r2SCAN calculations in GPAW 26.7.0 are used to find the share of B replaced by Al at which the mean nearest-neighbour distance of BAs (zinc blende) equals 2.2251 Å to within 0.0200 Å. Runs are available at 0, 25, 50, 75 and 100 % and at no other settings.

We begin at 75 % and obtain 2.2706 Å. The result is higher than wanted. Which way to move is not yet known from one run, so the next calculation is at 25 %. It gives 2.1627 Å.

A straight line through the last two runs reaches the target at about 54 %. The nearest available setting is 50 %, which gives 2.2231 Å. The result is close enough to the target of 2.2251 Å, and no further runs are needed.